I looked for the pressure at which the basal-plane lattice thermal conductivity at 300 K of ScBO3 (R-3c) hits 16.58 W/(m K) (tolerance 0.04 W/(m K)), using PBEsol in VASP. Runs are only available at 0, 1.5, 3 and 4.5 GPa.

A first run at 1.5 GPa gives 16.25 W/(m K).
That is too low, and one run doesn't tell which way to go, so I tried 0 GPa: 15.68 W/(m K).
A straight line through the last two runs reaches the target at about 2.4 GPa. The nearest available setting is 3 GPa, which gives 16.57 W/(m K).
Close enough to 16.58 W/(m K), so that ends the search after three runs.